For Zr2HfN3 (C2/m), the strain along [001] under uniaxial stress is varied until the density is within 0.004 g/cm³ of 9.216 g/cm³. The runs use SevenNet-0 in SevenNet 0.13.0. No runs can be made at settings other than -3, -2, -1 and 0 %.

The search begins at -1 %, which gives 9.244 g/cm³. The next run uses 0 % and gives 9.216 g/cm³. It was chosen because the value so far is too high and stretching a crystal usually lowers its density. This run is within the tolerance. No further settings are tried.